Among 9 crystals of four elements, one with a mean nearest-neighbour distance of 1.2454 Å, within 0.0400 Å, was sought. Each candidate was calculated in turn with PET-OMat-S+D3(BJ) in UPET 0.3.1. Each candidate's mean atomic mass, known beforehand, is given in the table below.

| candidate | structure | mean atomic mass (u) |
|---|---|---|
| YAlInN3 | P2_1 | 45.45 |
| YSc2InN4 | Pmm2 | 43.71 |
| Cs2NaBiCl6 | Fm-3m | 71.05 |
| Mg2Cd2HgSe5 | C2 | 86.89 |
| Bi2Sb2Te3S3 | R3m | 114.05 |
| SnH9C3Cl | P2_1/m | 14.23 |
| InBi2SbSe6 | Cm | 112.84 |
| YSc2InN4 | P2/m | 43.71 |
| AlGa4InN6 | R3 | 42.06 |

Among crystals of four elements, earlier results had shown that the mean nearest-neighbour distance was mostly larger where the mean atomic mass was higher. The candidates were picked with this in mind.

1. Bi2Sb2Te3S3 came first and gave a mean nearest-neighbour distance of 2.8598 Å.
2. This was too high, so a crystal with a lower mean atomic mass came next: SnH9C3Cl, whose mean atomic mass was 14.23 u. It gave 1.2655 Å.

That result was within the tolerance, and the search among the crystals ended with this one.